Among 10 crystals of space group Cm, one is sought whose Debye temperature equals 311.9 K to within 8.0 K. Calculations with GFN1-xTB in tblite 0.8.0 are made for a single candidate at a time.

The candidates, with their previously known mean atomic masses, are these:

```
candidate    mean atomic mass (u)
B4SbAsP2                       38
GaInP2                         62
AlGaIn3P5                      60
Si11Sn                         36
Si5Ge8Sn3                      67
In6AsP5                        77
Al2GaAs2P                      51
Ge7Sn                          78
AlGa3SbAs2P                    67
Al6As5P                        47
```

Earlier results for crystals of space group Cm show that those with a higher mean atomic mass mostly have a lower Debye temperature, and this guides the choice of candidates. The search starts with Ge7Sn, which gives 269.8 K. The value falls short of the target, so the next candidate should have a lower mean atomic mass. In6AsP5, at 77 u, gives 249.2 K. The rule of thumb fails for In6AsP5, whose result lies further from the target, so the mean atomic mass cannot be all that matters. The search continues from here. Since the result is below the target, Si5Ge8Sn3 is chosen next for its lower mean atomic mass of 67 u. Its result is 305.4 K. With this the search is complete after three runs: this is the crystal required.